## Looking through crystals that contain phosphorus for a target longitudinal speed of sound

We look for a crystal among 11 crystals that contain phosphorus whose longitudinal speed of sound is 7.1 km/s, within 0.1 km/s. The longitudinal speed of sound is calculated with PET-MAD-S 1.6, using UPET 0.3.1, for one candidate after the other.

We start from the volume per atom of each candidate, which earlier calculations have already provided:

```
candidate    structure  volume per atom (Å³)
AlIn2P3          I-4m2                 23.86
Al4In2PN5         P3m1                 13.42
WMoAs2P2            Cm                 16.05
Al5In2AsP6          Cm                 22.23
In5Sb3P2          Imm2                 30.89
Al2Ga4As3P3         P1                 21.57
In3SbAsP            Cm                 29.43
Al3In3Sb5P        P3m1                 30.53
AlB3As2P2          R3m                 14.54
K2Pb2SbP          P3m1                 34.49
B4Sb2AsP          P3m1                 15.36
```

We can narrow the search with a trend seen in earlier results for crystals that contain phosphorus: those with a larger volume per atom mostly have a lower longitudinal speed of sound.

1. The first candidate is Al2Ga4As3P3, with a longitudinal speed of sound of 5.6 km/s.
2. The value falls short of the target, so we go to a smaller volume per atom. For AlB3As2P2 (volume per atom 14.54 Å³), the result is 7.7 km/s.
3. Drawing a straight line through the previous two points, the target should be near a volume per atom of 16.55 Å³. The nearest remaining candidate is WMoAs2P2, at 16.05 Å³, which gives 5.9 km/s.
4. From a linear estimate, a volume per atom of about 15.04 Å³ should hit the target. Of the remaining crystals, B4Sb2AsP is closest at 15.36 Å³, and its result is 7.0 km/s.

This crystal is the one we were looking for, so the search ends after four runs.